Target: a lattice parameter b of 3.607 Å for Ti2PdPtSi4 (Pm), within 0.002 Å. Calculations with MACE-MPA-0 in MACE 0.3.16 search over pressure. Only the settings 0, 2.5, 5, 7.5 and 10 GPa are available for runs.

The first run, at 0 GPa, gives 3.642 Å. So far the result is too high, and pressure usually shortens the lattice parameters. The search therefore moves to 2.5 GPa: 3.637 Å.

The last step went the right way but not far enough. At 5 GPa, further on, the result is 3.624 Å. A straight line through the last two runs reaches the target at about 8.3 GPa. The nearest available setting, 7.5 GPa, gives 3.608 Å. That is close enough to 3.607 Å, within tolerance, so no further run is made.

Table of runs, in order of execution:

```
pressure (GPa)  b (Å)
0               3.642
2.5             3.637
5               3.624
7.5             3.608
```